Finding the biaxial strain in the (100) plane that gives YScIn2N4 (Cm) the required band gap

This search finds the biaxial strain in the (100) plane that brings the band gap of YScIn2N4 (Cm) to 0.920 eV, with a tolerance of 0.020 eV. All runs were done with revTPSS in VASP. Before these calculations, all structures had been relaxed with r2SCAN. Only the settings -2, -1, 0, +1 and +2 % can be used here, so any value in between has to be judged from these runs.

We start at -2 %. This gives 1.231 eV. Starting from an extreme setting, the first result was too high. Settings on that side are exhausted by definition, so we move inward to -1 %. The result there is 1.178 eV.

Right direction, not far enough. At +1 %, further along, we get 1.024 eV. The last two runs suggest, by a straight line, a setting of about +2.4 %. At +2 %, the closest available, the result is 0.930 eV. This falls inside the tolerance, so no further runs are needed. In total the search took four runs.